# Finding a crystal with a chosen band gap among crystals of space group Imm2

Among 12 crystals of space group Imm2, we search for one whose band gap is 0.5 eV within 0.1 eV. The candidates are calculated one by one with HSE06, using VASP. Structural relaxation was done beforehand with r2SCAN.

For every candidate we already know the mean atomic mass, as listed below.

```
candidate	mean atomic mass (u)
Cd2HgTe3	135
SrCaSn2O6	46
AlIn2N3	50
GaIn4Sb5	114
Al3Ga2Sb5	83
Au2GeSe3	117
GaIn4As5	90
Hg3Te2Se	156
HfTi2SnO8	43
Hg3SeS2	124
Ga2Se2S	66
In3SbAs2	103
```

In crystals of space group Imm2, as earlier results show, the band gap mostly decreases as the mean atomic mass becomes higher. This served as our guide in the search.

1. Our first candidate, In3SbAs2, gives a band gap of 0.2 eV.
2. The result is below the target. We therefore pick GaIn4As5, whose mean atomic mass is lower at 90 u, and obtain 0.5 eV.

This is within the tolerance of the target value, so this crystal is the one we wanted and no further candidates need to be checked.